Target: a band gap of 6.02 eV (within 0.01 eV) for LiBr (wurtzite). The thickness of a film with (10-10) faces is varied and each setting is calculated with HSE06 in Quantum ESPRESSO. Structures used here come from an earlier relaxation with PBEsol. The answer is limited to the computed settings, which are 3.6, 7.2, 10.7 and 14.3 Å.

First run: 3.6 Å, giving 6.37 eV. A value above the target at the end of the range leaves only one direction open. The run with 7.2 Å comes next and gives 6.12 eV. The change was in the right direction but too small. A run further on, at 14.3 Å, gives 6.02 eV. This satisfies the tolerance. No more settings are tried.